Finding the biaxial strain in the (0001) plane at which MgCdTeS (P3m1) reaches a given minimum direct gap

To find the biaxial strain in the (0001) plane that gives MgCdTeS (P3m1) a minimum direct gap of 0.57 eV within 0.01 eV, I ran PW91 calculations in SIESTA. Settings other than -3.6, -2.4, -1.2 and 0 % cannot be run.

I started at −2.4 %, which gives 0.62 eV. Too high. One point does not tell which way to move, so the next run is at −1.2 % and gives 0.65 eV. The linear estimate from the last two runs is about −4.4 %. The closest setting available is −3.6 %, giving 0.57 eV. That is within the tolerance of the target, so the search ends here.